Calculations with r2SCAN in VASP are used to search 15 crystals of space group P-3m1 for a mean nearest-neighbour distance of 2.57 Å, within 0.04 Å. One candidate is calculated at a time.

The mean atomic masses of the candidates are known beforehand and are tabulated below.

```
candidate   mean atomic mass (u)
Al2Ni                       37.6
ZrTa5C6                     89.0
ZnSn2S3                     66.5
Hf3TiNb2N6                  71.1
Ta4V6SiGe                   94.2
GeSn                        95.7
Ti4Ta2CN                    72.4
KAgCl2                      54.5
ZrRu2N3                     55.9
Li2SnN2                     32.1
SrAl2GaSi                   47.9
LaY2Cd3                    109.0
Zr2HfO6                     50.8
Cu2Rh                       76.7
SnPb2Te2S                  136.7
```

Previous results for crystals of space group P-3m1 suggest that a higher mean atomic mass is mostly accompanied by a larger mean nearest-neighbour distance. The next candidate is chosen on this basis.

1. The initial candidate is GeSn, which gives 2.63 Å.
2. The result lies above the target, so ZrTa5C6 is taken next because of its lower mean atomic mass of 89.0 u. It gives 2.24 Å.
3. A linear estimate from the last two results places the target near a mean atomic mass of 94.7 u. The closest remaining candidate is Ta4V6SiGe, at 94.2 u. Its result is 2.59 Å.

After three runs, Ta4V6SiGe is found to meet the target, with 2.59 Å.